**A target bulk modulus among crystals that contain titanium**

The target is a bulk modulus of 279.89 GPa with a tolerance of 6.00 GPa, among 16 crystals that contain titanium. Calculations use PET-OMAD-S in UPET 0.3.1, one candidate at a time.

The table lists the formation energy of each candidate, taken from earlier calculations.

| candidate | formation energy (eV/atom) |
|---|---|
| TiWAsP (Imm2) | -0.716 |
| Ti2NbVPdSi3 (Pmmm) | -0.549 |
| TiTaSiC3 (C222) | -0.016 |
| Ti2TaRu3 (Cmmm) | -0.615 |
| Hf3TiNb2N6 (C2/m) | -1.693 |
| ZrTi2Mo2N5 (C2/m) | -1.307 |
| Ti6ZnSn (P-6m2) | -0.215 |
| Ti4NbW2MoSi8 (Amm2) | -0.434 |
| Ti2Ru3Mo (P4/mmm) | -0.419 |
| ZrHfTi2Si8 (Cm) | -0.684 |
| Ti2Nb3CN4 (Immm) | -1.361 |
| HfTiMo2C4 (C2/m) | -0.519 |
| Zr2HfTiN4 (P2/m) | -1.938 |
| ZrTi3C4 (Pm-3m) | -0.848 |
| HfTiGe2 (Pmma) | -0.527 |
| Ti2Ta2VC5 (R-3m) | -0.783 |

Earlier calculations on crystals that contain titanium show formation energies and bulk moduli mostly moving in opposite directions: a higher formation energy tends to come with a lower bulk modulus. The search relies on this.

The first candidate is ZrTi3C4, with a bulk modulus of 228.42 GPa.

The last result is below the target, so ZrTi2Mo2N5 follows, whose formation energy of -1.307 eV/atom is lower. It yields 275.21 GPa.

This is the crystal the search was looking for. It took two runs.